This section seeks, among 11 crystals of space group R3m, a crystal whose band gap equals 2.6 eV to within 0.1 eV, with each candidate calculated in turn using WC as implemented in SIESTA. Structural relaxation had been performed earlier with PBEsol, and the resulting crystal structures were used as they were. Already known for each candidate is the mean atomic mass, which the following table lists.

| candidate | mean atomic mass (u) |
|---|---|
| CrCdSe2 | 80.59 |
| GaIn4P5 | 68.39 |
| SnGeSiC | 57.86 |
| MgGaInO4 | 38.98 |
| Sc2O3 | 27.58 |
| Al2Ga3Bi2N3 | 72.31 |
| NbGe2B | 62.24 |
| Ga5As4P | 67.93 |
| YSc2Al2N5 | 30.28 |
| AlGaO3 | 28.94 |
| YAl2InN4 | 39.21 |

Previous results for crystals of space group R3m suggest an opposing trend: where the mean atomic mass is higher, the band gap is mostly smaller, and the search draws on this. For the first candidate, Sc2O3, the result is 2.9 eV. The result lies above the target, so the next candidate should have a higher mean atomic mass. This is YSc2Al2N5, whose mean atomic mass is 30.28 u, and it yields 0.0 eV. This falls short of the target, and the search therefore turns to a crystal with a lower mean atomic mass, namely AlGaO3 (28.94 u). Its result is 2.6 eV. It follows that this is the crystal being looked for, found after three runs.